One at a time, candidates from 11 crystals of space group P3m1 are calculated with LDA in the unnamed plane-wave code until one shows a volume per atom of 14.239 Å³, within 0.400 Å³. The mean atomic mass of each candidate is already known and is listed below.

```
candidate      mean atomic mass (u)
Ge3Pb                         106.3
ScAgO2                         46.2
SiGe2Sn                        73.0
HfTiTa2Nb2C6                   70.5
Pt2Mo2TeSe4S3                  93.5
CoPd2W2Si4                     83.5
LaAgSO                         73.7
Ti2Cu3Mo                       63.7
Zn5CdS6                        52.6
MnCdO2                         49.8
Ta2SeS3                        89.5
```

Earlier results for crystals of space group P3m1 show that those with a higher mean atomic mass mostly have a larger volume per atom. This relation guides the choice among the candidates.

The search starts with Ge3Pb, which gives 26.213 Å³. This is too high, so a crystal with a lower mean atomic mass comes next: Ti2Cu3Mo, with a mean atomic mass of 63.7 u. It gives 13.260 Å³. A straight line through the last two results puts the target at a mean atomic mass of about 66.9 u. Among the crystals left, HfTiTa2Nb2C6 comes nearest, with 70.5 u, and it gives 10.798 Å³. The rule of thumb fails for HfTiTa2Nb2C6, whose result lies further from the target. Other things besides the mean atomic mass matter, and the search continues. Since the value is too low, CoPd2W2Si4 is chosen next for its higher mean atomic mass of 83.5 u. It yields 14.598 Å³. It is thus the crystal that was looked for.